### Target volume per atom for ZrMn4Al8 (I4/mmm): search over pressure

Calculations with r2SCAN in VASP 6.6.1 are used to determine the pressure at which the volume per atom of ZrMn4Al8 (I4/mmm) equals 13.43 Å³, within 0.03 Å³. Runs can be performed at 0, 2, 4, 6 and 8 GPa, and at no other setting.

A first calculation at 0 GPa gives 13.89 Å³. It is known that pressure lowers the volume per atom. As the value was too high, the search moved to 4 GPa, and the result was 13.56 Å³. From a straight line through the two latest runs, the target lies at about 5.6 GPa. The nearest setting available is 6 GPa. It gives 13.41 Å³. This meets the target within the tolerance. In total, three runs were needed.